We search 11 crystals that contain yttrium for a Young's modulus of 166.52 GPa, allowing 6.00 GPa. The Young's modulus of each candidate is computed separately with r2SCAN in the unnamed plane-wave code.

Below is the volume per atom of each candidate, as obtained in earlier calculations.

| candidate | volume per atom (Å³) |
|---|---|
| Y3ScCu4 (Im-3m) | 19.84 |
| LaY2H6F3 (R-3m) | 15.08 |
| YGa2InO6 (P-3m1) | 11.93 |
| YSb (rock salt) | 29.90 |
| YSe (rock salt) | 23.89 |
| YPtBi (half-Heusler) | 25.10 |
| YGa2N3 (P-3m1) | 11.11 |
| YAl3N4 (Pm-3m) | 10.35 |
| YMg (P-6m2) | 28.69 |
| YZn2 (cubic Laves) | 18.80 |
| YNbO4 (C2/c) | 12.31 |

Earlier results for crystals that contain yttrium show that those with a larger volume per atom mostly have a lower Young's modulus. This guides the choice of candidates.

First, YSe: the result is 93.00 GPa. This is too low, so the next candidate has a smaller volume per atom: YZn2, with 18.80 Å³. It gives 111.47 GPa. The result falls short of the target. We move to a smaller volume per atom and take LaY2H6F3 (15.08 Å³), which yields 79.48 GPa. The result for LaY2H6F3 moved away from the target, against the rule of thumb, so the volume per atom is not all that counts. The search continues. To raise the value, the next candidate has a smaller volume per atom. This is YAl3N4 at 10.35 Å³, giving 408.63 GPa. A straight line through the last two results puts the target at a volume per atom of about 13.83 Å³. Of the remaining candidates, YNbO4 comes nearest (12.31 Å³), and it gives 166.92 GPa. The result is close enough to 166.52 GPa, and this crystal completes the search.